## Screening crystals that contain chlorine for a target elastic constant C44

The task was to identify which of 9 crystals that contain chlorine has an elastic constant C44 of 8.61 GPa within 0.40 GPa. The elastic constant C44 was computed successively for individual candidates with rev-vdW-DF2 in CP2K 2026.2. The following table gives the volume per atom of the candidates, taken from earlier calculations.

| candidate | structure | volume per atom (Å³) |
|---|---|---|
| K3BaSe2Cl | P4/mmm | 39.605 |
| ScNbN2Cl2 | P-6m2 | 16.889 |
| K2CuPCl6 | Fm-3m | 23.625 |
| CdCl2 | R-3m | 25.448 |
| AgCl | zinc blende | 26.998 |
| CuCl | zinc blende | 19.607 |
| K2CuAsCl6 | Fm-3m | 24.799 |
| HgCl | I4/mmm | 27.926 |
| LiCl | zinc blende | 20.590 |

Earlier results establish a tendency within crystals that contain chlorine: those with a larger volume per atom mostly have a lower elastic constant C44. The candidates were chosen with this in mind. The first candidate, ScNbN2Cl2, gives an elastic constant C44 of 14.09 GPa. As the result exceeds the target, we turned to a crystal with a larger volume per atom, namely K2CuPCl6 (23.625 Å³), which yields 17.18 GPa. The value for K2CuPCl6 departs further from the target, against the expected trend, so the volume per atom evidently does not determine the outcome alone. Since the result is too high, K3BaSe2Cl, whose volume per atom is larger at 39.605 Å³, was calculated next, giving 5.59 GPa. Since the result is too low, HgCl, whose volume per atom is smaller at 27.926 Å³, was calculated next, giving 8.39 GPa. This agrees with the target of 8.61 GPa within the tolerance, so this crystal is the one sought, identified after four runs.